Which of 14 crystals of four elements has a band gap of 2.06 eV within 0.10 eV? To answer this, the band gap was calculated candidate by candidate using PBE in CP2K. The structures used in these calculations had previously been relaxed with PBEsol.

For all candidates, the mean atomic mass is already known and is given in the following table.

| candidate | structure | mean atomic mass (u) |
|---|---|---|
| GaCuSeS | Cc | 61 |
| Ca2Y2Bi2C | P-6m2 | 98 |
| LiTa2AgO6 | R32 | 57 |
| Al2Ga6As7N | P3m1 | 63 |
| AlGaAsN | Pm | 46 |
| LuScTa2O8 | P2 | 59 |
| ZrTiGe2O6 | R3m | 38 |
| Mg3HgTe3S | P3m1 | 86 |
| HfTa2Nb2N5 | I4mm | 80 |
| TiNi4SiO8 | F-43m | 31 |
| Al4GaInSb6 | P3m1 | 85 |
| BaPd2SeC | P4mm | 88 |
| Zn10Te3SeS6 | P1 | 65 |
| YAl3Ga2N6 | Cm | 33 |

Among crystals of four elements, a higher mean atomic mass has mostly gone with a smaller band gap in earlier results, and the selection was made accordingly.

The calculation for ZrTiGe2O6, taken first, yields 2.45 eV. The value lies above the target. LiTa2AgO6, whose mean atomic mass is higher at 57 u, was calculated next and gives 2.12 eV. This crystal meets the criterion, and the search stops here.